Control of volume per atom in Li4NbO4 (I4/m) by pressure

Using SIESTA 5.4.2 at the PBEsol level, we search for the pressure at which Li4NbO4 (I4/m) attains a volume per atom of 9.705 Å³, to within 0.070 Å³. The settings considered here are limited to 0, 4, 8, 12 and 16 GPa.

A first run is performed at 0 GPa and gives 10.608 Å³. The present value is too high. Because pressure lowers the volume per atom, the appropriate next setting is 8 GPa, and this yields 9.738 Å³. Agreement with 9.705 Å³ is thus achieved within the tolerance, concluding the search after two runs.